Goal: a density of 7.577 g/cm³ for TiNb5C3N3 (Cm), within 0.010 g/cm³, set by biaxial strain in the (010) plane. All runs are PBE calculations in the unnamed code. Runs are possible only at -2.4, -1.6, -0.8 and 0 %.

Run 1 is at 0 %: 7.492 g/cm³. Stretching a crystal usually lowers its density. As the value is too low, -0.8 % is the next setting to try. It gives 7.573 g/cm³. The result lies within the tolerance, and no further runs are needed.